I looked for the biaxial strain in the (001) plane at which the volume per atom of BaSrTi2O6 (Fm-3m) hits 12.554 Å³ (tolerance 0.010 Å³), using rigid-ion Morse in LAMMPS. Runs are only available at -0.75, 0, +0.75 and +1.5 %.

Starting at 0 %: 12.463 Å³. Since stretching a crystal usually gives it more volume and the value so far is too low, +0.75 % is the next setting to try. It gives 12.551 Å³. That is within the tolerance, so the search stops here.